### Screening crystals that contain nickel for a target maximum zone-centre phonon frequency without LO shift

Problem: find a crystal among 8 crystals that contain nickel with a maximum zone-centre phonon frequency without LO shift of 223 cm⁻¹, within 7 cm⁻¹. Method: calculate the maximum zone-centre phonon frequency without LO shift with PET-OMat-S in UPET 0.3.1, candidate by candidate.

Each candidate's mean atomic mass is already available, as the table shows.

```
candidate,structure,mean atomic mass (u)
NiPdSi2,Pmmn,55
Ni2Pd2PtSi3,Pm,76
AlNiAg2,F-43m,75
TaNi3,Fm-3m,89
CoNi2Ru,R-3m,69
CoNiCu,P3m1,60
La2GaNiSb4,P-4m2,112
In2Co3Ni3C2,P-4m2,61
```

Among crystals that contain nickel, a higher mean atomic mass mostly goes with a lower maximum zone-centre phonon frequency without LO shift, according to earlier results. We use this to choose the next candidate.

The search starts with CoNiCu, which gives 267 cm⁻¹.

The value exceeds the target, which points to a crystal with a higher mean atomic mass. CoNi2Ru has 69 u, and its calculation gives 266 cm⁻¹.

This is too high, so the next candidate should have a higher mean atomic mass: AlNiAg2, with 75 u. It gives 219 cm⁻¹.

Its value matches the target of 223 cm⁻¹ within the tolerance, and the search stops after three runs.